Tuning the basal-plane product of resistivity and mean free path of WSi2 (I4/mmm) by pressure

At what pressure would the basal-plane product of resistivity and mean free path of WSi2 (I4/mmm) reach 50.984 ×10⁻¹⁶ Ω m², within 0.090 ×10⁻¹⁶ Ω m²? Calculations with PBEsol in Quantum ESPRESSO were used to find out. Only a fixed set of settings was available for the simulations: 0, 2, 4 and 6 GPa.

Starting at 0 GPa, the calculation returned 52.708 ×10⁻¹⁶ Ω m². Since the first run, at one end of the settings, had landed too high, the remaining candidates all lay on one side of it. The calculation at 4 GPa followed and returned 51.536 ×10⁻¹⁶ Ω m². According to a linear estimate from the last two points, the target lay at about 5.9 GPa. The run at 6 GPa, the nearest setting, gave 50.998 ×10⁻¹⁶ Ω m². With that, the target of 50.984 ×10⁻¹⁶ Ω m² was met, and the search stopped.

The following table gathers the runs described so far, from first to last.

```
pressure (GPa)	basal-plane product of resistivity and mean free path (×10⁻¹⁶ Ω m²)
0	52.708
4	51.536
6	50.998
```